The minimum optical phonon frequency of ZrCl4 (P2/c) was to be brought to 45.54 cm⁻¹, within 0.60 cm⁻¹, by choice of the biaxial strain in the (010) plane. The runs used PBE+D3(BJ) in VASP. Runs were possible only at the following settings: -2.4, -1.2, 0, +1.2 and +2.4 %.

The run at 0 % came first and gave 42.57 cm⁻¹. The value was too low. With only one run, the direction was unknown, so a second run followed at +1.2 %, giving 39.71 cm⁻¹. A linear estimate from the last two runs put the target at about -1.2 %. The run was made at -1.2 %, the nearest available, and gave 45.29 cm⁻¹. This was within the tolerance, and the search ended after three runs.